The aim was to find, among 12 crystals of space group P-3m1, one whose elastic constant C44 is 57.4 GPa to within 2.0 GPa. I used SevenNet-0 in SevenNet 0.13.0 and calculated one candidate at a time. The table below lists the mean nearest-neighbour distance of each candidate, taken from earlier calculations.

\begin{tabular}{lr}
\hline
candidate & mean nearest-neighbour distance (Å) \\
\hline
Ba2TiNbTe6 & 3.0102 \\
Cu5Au3Sn8 & 2.6872 \\
AlMo4P2C & 2.3428 \\
GaInCu2O4 & 1.9231 \\
SrPb2F6 & 2.5554 \\
NiPdSn2 & 2.6529 \\
Ba3V2CdO9 & 2.1021 \\
Ca2PbF6 & 2.3903 \\
LaLu2BiO6 & 2.2288 \\
ZnSn2Te3 & 3.0598 \\
FeNiTe2 & 2.6216 \\
LaGa2BiO6 & 2.0403 \\
\hline
\end{tabular}

For crystals of space group P-3m1, earlier results indicate that a larger mean nearest-neighbour distance mostly goes with a smaller value of elastic constant C44, and I chose the candidates with this in mind. I started with NiPdSn2, which gives 33.6 GPa. That is too low, so I turned next to a crystal with a smaller mean nearest-neighbour distance: LaLu2BiO6, whose mean nearest-neighbour distance is 2.2288 Å. It gives 56.5 GPa. I therefore take this crystal as the answer to the search, after two runs in total.